Matching a wanted bulk modulus across crystals that contain antimony

Which of 14 crystals that contain antimony has a bulk modulus of 98.7 GPa, within 5.0 GPa? The bulk modulus is calculated with SevenNet-l3i5 in SevenNet, one candidate at a time.

Previous calculations supply the volume per atom for all candidates. They are collected in the following table.

```
candidate,volume per atom (Å³)
Ga4In2Sb5P (Pm),30.1
ZrCrSb2 (P-3m1),22.7
Na3TaSb2O9 (P-3m1),12.5
GaIn5SbAs4P (Cm),29.2
PbSbAsO6 (P-31c),14.3
AlGa3In2Sb6 (Cm),32.2
AlAgSb4O12 (P2/m),12.4
Hf3Ta3Sb2 (Pmm2),20.2
Cu8Sb3As (P4mm),16.0
In5Sb2As2P (Imm2),31.5
AlGa2InSb4 (Cm),31.4
GaAlSb2 (Pmc2_1),30.0
Y4Sb2S3 (P-6m2),27.9
AlIn4Sb5 (R3m),35.3
```

Guide for the search: in earlier results for crystals that contain antimony, a larger volume per atom mostly came with a lower bulk modulus.

The calculation for Cu8Sb3As, the first candidate, gives 89.5 GPa.

The value falls short of the target. A crystal with a smaller volume per atom is next, PbSbAsO6 with 14.3 Å³, and it gives 99.2 GPa.

This is the crystal sought. It was found after two runs.